Target: a density of states near the Fermi level of 0.471 states/eV per atom, within 0.020 states/eV per atom. Candidates: 10 crystals of space group Immm. Each is calculated in turn with PBE, using CP2K.

Each candidate's mean nearest-neighbour distance, as found in earlier calculations, is given in the table.

| candidate | mean nearest-neighbour distance (Å) |
|---|---|
| AgAuBi2 | 2.915 |
| CoPt2Si6 | 2.368 |
| Ta3NiC4 | 1.875 |
| Al6Co2Pt | 2.461 |
| Pt2Mo | 2.753 |
| NbPt2 | 2.823 |
| Hf2TiNb2N5 | 2.191 |
| Ta2NbC3 | 2.225 |
| Cd2CuO3 | 2.066 |
| TiSi2 | 2.641 |

The choice uses a trend from earlier results for crystals of space group Immm: where the mean nearest-neighbour distance is larger, the density of states near the Fermi level is mostly higher.

CoPt2Si6 is calculated first and gives 0.173 states/eV per atom.

Since the value is too low, the next candidate has a larger mean nearest-neighbour distance: AgAuBi2, with 2.915 Å. Result: 0.452 states/eV per atom.

This crystal meets the target 0.471 states/eV per atom, and the search ends.